# Determination of the strain along [110] under uniaxial stress at which Rb2CrAgF6 (Fm-3m) attains a target mean nearest-neighbour distance

For Rb2CrAgF6 (Fm-3m), the strain along [110] under uniaxial stress giving a mean nearest-neighbour distance of 2.219 Å, with a tolerance of 0.001 Å, was searched for. The calculations were carried out at the SevenNet-0 level using SevenNet. No runs can be carried out except at -3, -2, -1 and 0 %.

A first calculation was made at 0 %, yielding 2.241 Å. So far the result is too high. It is known that stretching a crystal usually moves its atoms apart. Accordingly, −1 % is chosen as the next setting, and 2.234 Å is obtained. The last two results, joined by a straight line, place the target at about −3.1 %. At −3 %, the nearest setting available, 2.219 Å was obtained. This lies within the tolerance, and the search is ended.